This work finds, by PBE calculations with CP2K, the biaxial strain in the (001) plane for which the density of states near the Fermi level of Ti2Ga2GeSn (P4mm) equals 0.590 states/eV per atom to within 0.006 states/eV per atom. Crystal structures were relaxed beforehand with PBEsol. Runs are available at -3.6, -2.4, -1.2 and 0 % and at no intermediate values.

At 0 %, the initial calculation yields 0.642 states/eV per atom.

Starting from the outermost setting produced a result that was too high. This leaves one side of the range, and -2.4 % is tried next, giving 0.548 states/eV per atom.

A straight line through the last two runs reaches the target near -1.3 %. The nearest available setting, -1.2 %, gives 0.591 states/eV per atom.

Since this matches the target of 0.590 states/eV per atom within the tolerance, no further runs are needed.